For Al2Ga2SbAsP2 (Cm), we want to find the biaxial strain in the (100) plane at which the mean nearest-neighbour distance comes to 2.4062 Å, within 0.0008 Å. We answer this with calculations using PET-MAD-S 1.6 in UPET 0.3.1. To answer this, we work with a short list of settings: -1.5, -1, -0.5 and 0 %. No other settings can be used for the runs.

The search starts at 0 %, where the result is 2.4163 Å.

The value so far is too high. We know that stretching a crystal usually moves its atoms apart, so the next setting should lie on the side this points to. We try -0.5 %, which gives 2.4124 Å.

The last two runs define a straight line, and that line reaches the target near -1.29 %. The closest setting on offer is -1.5 %. It gives 2.4039 Å.

A straight line through the last two runs reaches the target at about -1.23 %. The nearest setting available is -1 %, and it gives 2.4081 Å.

Here no available setting gives the target. The neighbouring settings -1.5 % and -1 % give results on either side of 2.4062 Å, yet both fall outside the tolerance. The nearest result comes from -1 %, which gives 2.4081 Å. If we draw a straight line between the two results, it meets the target at about -1.23 %.

The following table gathers the runs we have just walked through, from first to last.

```
strain (%)  mean nearest-neighbour distance (Å)
0                                        2.4163
-0.5                                     2.4124
-1.5                                     2.4039
-1                                       2.4081
```